Calculations with MEAM in LAMMPS were used to find the biaxial strain in the (0001) plane that brings the volume per atom of MnFeCo3Ni3 (R-3m) to 11.24 Å³ within 0.02 Å³. Within this data set, the setting takes the values -1.5, -0.75, 0, +0.75 and +1.5 % only.

The first run, at -1.5 %, gives 11.04 Å³. Because stretching a crystal usually gives it more volume and the present value is too low, setting 0 % was taken next. It gave 11.24 Å³. This meets the target within the tolerance, so the search terminates.